Biaxial strain in the (001) plane as a means of setting the mean nearest-neighbour distance of Mo2N (I4_1/amd)

The aim is to find the biaxial strain in the (001) plane at which Mo2N (I4_1/amd) has a mean nearest-neighbour distance of 2.062 Å, to within 0.002 Å. Calculations were carried out with PET-OMAD-S in UPET. Calculations are available only at 0, +1.2, +2.4 and +3.6 %.

The search begins at 0 %, where the result is 2.072 Å. The value from the first run, taken at an end of the range, was too high. Since the search cannot go further in that direction, it proceeds to +2.4 %, where the value is 2.049 Å.

According to a straight line through the last two values, the target should be met at roughly +1.0 %. The run at +1.2 %, the nearest setting available, gives 2.061 Å. The result is within the tolerance, so no further runs are needed. The search required three runs in total.